### Finding a target maximum zone-centre phonon frequency without LO shift among crystals of space group P3m1

The task is to find a crystal with a maximum zone-centre phonon frequency without LO shift of 615.1 cm⁻¹, within 20.0 cm⁻¹. There are 12 crystals of space group P3m1 to choose from. We calculate them one by one with SevenNet-l3i5 in SevenNet.

The mean nearest-neighbour distance of every candidate is known from earlier calculations. Here they are.

| candidate | mean nearest-neighbour distance (Å) |
|---|---|
| NbMoN | 2.13 |
| ZrTi2Mo3N6 | 2.13 |
| YAlO3 | 1.97 |
| AlGa4InN6 | 1.97 |
| Mg4Hg2TeSe5 | 2.65 |
| ZrHfTiN3 | 2.21 |
| Si3Ge | 2.39 |
| Ni2Pt2SiGe | 2.38 |
| ZnCdTeSe | 2.64 |
| Si7Sn9 | 2.61 |
| Al6CoNiRu | 2.43 |
| TaVMoC3 | 2.15 |

Earlier results for crystals of space group P3m1 show a pattern. Those with a larger mean nearest-neighbour distance mostly have a lower maximum zone-centre phonon frequency without LO shift. We use this to choose the next candidate.

The first candidate is Si7Sn9. Its maximum zone-centre phonon frequency without LO shift comes out as 395.3 cm⁻¹. This lies below the target. So we move to a smaller mean nearest-neighbour distance. Ni2Pt2SiGe has 2.38 Å and gives 353.8 cm⁻¹. This goes against our guide. The result for Ni2Pt2SiGe is further from the target. Clearly the mean nearest-neighbour distance does not decide everything. The search goes on. With the result too low, YAlO3 is calculated next, as its mean nearest-neighbour distance of 1.97 Å is smaller. The value obtained is 743.6 cm⁻¹. Too high. We need a larger mean nearest-neighbour distance, so we take TaVMoC3 (2.15 Å). It gives 625.2 cm⁻¹. With this crystal the search is complete.